# Locating the biaxial strain in the (110) plane at which BaSrHf2O6 (P4/mmm) reached the desired mean nearest-neighbour distance

For BaSrHf2O6 (P4/mmm), the aim was to find the biaxial strain in the (110) plane at which the mean nearest-neighbour distance came to 2.238 Å, to within 0.002 Å. This was done by calculations with PBEsol, using VASP 6.6.1. Only the settings -1.6, -0.8, 0, +0.8 and +1.6 % were open to calculation.

The search began at 0 %, where the value came out at 2.224 Å. The value obtained so far was too low. Since stretching a crystal usually moves its atoms apart, the next run used +0.8 %, which gave 2.231 Å.

A straight line through the last two runs reached the target at about +1.60 %. The nearest available setting was +1.6 %, which gave 2.237 Å. This result met the target of 2.238 Å within the tolerance, which ended the search after three runs.